Choice of biaxial strain in the (100) plane for a target band gap of KAs2HO6 (P2_1/c)

Target: a band gap of 2.442 eV for KAs2HO6 (P2_1/c), within 0.003 eV. The biaxial strain in the (100) plane is varied, and each run is calculated with PBE in CP2K 2026.2. Results can be obtained for 0, +1.2, +2.4 and +3.6 %, but not for intermediate or other settings.

We start at 0 % and obtain 2.552 eV. With the value of the first run too high at the extreme setting, the search can proceed in one direction only. It continues with +2.4 %, giving 2.451 eV. The change went the right way but fell short, so the next run is at +3.6 %, giving 2.443 eV. With the target of 2.442 eV met within tolerance, no further run is needed. The search took three runs.